Which of the crystals of space group I4/mmm has the wanted Fermi velocity

The search covers 9 crystals of space group I4/mmm and seeks a Fermi velocity of 2.95 ×10⁵ m/s, within 0.30 ×10⁵ m/s. Each step is one RPBE calculation in SIESTA 5.4.2. All calculations use structures relaxed earlier with PBE. Known beforehand is the mean atomic mass of every candidate:

```
candidate  mean atomic mass (u)
In2Co                     96.19
In2Au                    142.20
In2Ag                    112.50
Ni2Cu                     60.31
Ti2Zn                     53.70
CuPt2                    151.24
CuIr2                    149.33
Co2Cu                     60.47
In2Cu                     97.73
```

For crystals of space group I4/mmm, a higher mean atomic mass has mostly gone with a higher Fermi velocity in earlier results, and the choice follows this. For Co2Cu, the first candidate, the Fermi velocity is 3.50 ×10⁵ m/s. To lower the result, the next crystal has a lower mean atomic mass: Ti2Zn, 53.70 u, giving 2.74 ×10⁵ m/s. The search is over: this is the crystal sought. Total: two runs.